# Adjusting the pressure to obtain the required volume per atom in LaYO3 (P3m1)

For LaYO3 (P3m1), the pressure is sought at which the volume per atom equals 14.39 Å³ within 0.05 Å³. The search uses PET-MAD-S 1.6 as implemented in UPET. Runs may be carried out at 0, 2.5, 5, 7.5 and 10 GPa, and at no other settings.

The search begins at 0 GPa, where the value is 14.98 Å³. It is known that pressure lowers the volume per atom. With the present value too high, the search therefore moves to 5 GPa, which returns 14.38 Å³.

This falls within tolerance, so the search is complete after two runs. If the runs are interpolated, 14.39 Å³ itself would be reached at about 4.92 GPa.